Finding a wanted band gap among crystals that contain hydrogen

The question is which of 10 crystals that contain hydrogen has a band gap of 3.9 eV, within 0.2 eV. I calculated the band gap for one candidate at a time, with PBE+D3(BJ) in VASP.

The candidates and their known mean atomic mass:

```
candidate         mean atomic mass (u)
NaH (rock salt)                   12.0
H2O (P4_2nm)                       6.0
CdHgH2F2 (Cmmm)                   58.8
Sc2H3Br3 (R32)                    41.6
CoSnH3 (Cmcm)                     36.1
YAgH4O4 (P2/m)                    26.5
AgH2N (P4_2/ncm)                  31.0
CdH2O2 (P-3m1)                    29.3
InH4NF4 (I4/mcm)                  20.9
AgAsH4O4 (P2/m)                   25.1
```

Earlier results tell us something about crystals that contain hydrogen. When the mean atomic mass is higher, the band gap is mostly smaller. I relied on that. CdHgH2F2 came first. Its band gap is 0.0 eV. The result is below the target. I moved to a crystal with a lower mean atomic mass, YAgH4O4 with 26.5 u. It comes out at 1.6 eV. This falls short. H2O has a lower mean atomic mass, 6.0 u, so I tried it next. It gives 5.5 eV. The linear estimate from the last two results points to a mean atomic mass near 14.4 u. The closest remaining candidate is NaH, with 12.0 u. Its result is 3.9 eV. This is the one. The search among the crystals stops here.